**Screening films with (010) faces that contain silicon by work function: a guide for beginners**

In this example we have 12 films with (010) faces that contain silicon and want to find one whose work function is 3.6 eV, within 0.1 eV. The work function is calculated for one candidate at a time, using PBEsol in the unnamed plane-wave code. The mean nearest-neighbour distance of each candidate is already known from earlier calculations, and the table below lists it.

\begin{tabular}{lrrr}
\hline
candidate & crystal structure & film & mean nearest-neighbour distance (Å) \\
\hline
NiPtSi2(010) & – & 12 Å, Pt at the surface & 2.3115 \\
Co4SiGe3(010) & Cm & 7.3 Å & 2.2714 \\
LaSi(010) & Pnma & 7.9 Å & 2.7428 \\
Ti2VSi2Ge(010) & – & 9 Å, V at the surface & 2.5338 \\
Fe3NiSi2(010) & Amm2 & 7.8 Å & 2.3311 \\
HfCoNiSi2(010) & C2/m & 3.7 Å & 2.2921 \\
Ba2SrSi6(010) & C2/m & 4.0 Å & 2.6802 \\
Cu2SiSe3(010) & Cc & 5.8 Å & 2.3079 \\
CoCuSi2(010) & – & 11 Å, Cu at the surface & 2.2835 \\
La2Sc4Pt9Si6(010) & – & 13 Å, La at the surface & 2.5285 \\
TiSi(010) & Cmmm & 16.4 Å & 2.6233 \\
Ni2Pd4Si3(010) & Amm2 & 15.9 Å & 2.3455 \\
\hline
\end{tabular}

A helpful pattern comes from earlier results for films with (010) faces that contain silicon: when the mean nearest-neighbour distance is larger, the work function is mostly smaller. We use this to decide where to look.

To get started, we calculate NiPtSi2(010) and obtain 4.8 eV. To bring the value down toward the target, we pick a crystal with a larger mean nearest-neighbour distance, namely Ti2VSi2Ge(010) with 2.5338 Å. It yields 4.3 eV. Since the result is too high, the next candidate should have a larger mean nearest-neighbour distance. Ba2SrSi6(010), at 2.6802 Å, gives 3.6 eV. So this is the crystal we were looking for, with a result close enough to 3.6 eV. The search took three runs.